The question is which of 12 crystals that contain cadmium has a band gap of 3.911 eV, within 0.200 eV. We calculate the band gap one candidate at a time with mBJ in VASP. The geometries were taken as relaxed with r2SCAN, a different method from the one used for these results. Here is the known mean atomic mass for every candidate.

| candidate | structure | mean atomic mass (u) |
|---|---|---|
| MgZnCd2Se4 | Amm2 | 78.80 |
| LaScCdO4 | I4mm | 51.47 |
| Cd2HgTe2Se | P3m1 | 126.60 |
| ZnCd4HgSe5S | P1 | 95.21 |
| MgCd2O3 | P3m1 | 49.52 |
| Cd4TeSe3 | P-43m | 101.77 |
| AlInCdO4 | Imma | 45.46 |
| ZnCdSn2As2P2 | P1 | 78.38 |
| CsCdCl3 | cubic perovskite | 70.33 |
| CdB2H8 | P4_2nm | 12.92 |
| MgZn6CdO8 | Cm | 41.06 |
| CdCO3 | Pnma | 34.48 |

Within crystals that contain cadmium, the band gap is mostly smaller when the mean atomic mass is higher, based on earlier results. We lean on that here.

The first candidate is CdCO3, and its band gap comes out at 5.553 eV. Since the value is too high, we try CsCdCl3, which has a higher mean atomic mass of 70.33 u. Result: 3.801 eV. The search is done, since this crystal is the match. Total: two runs.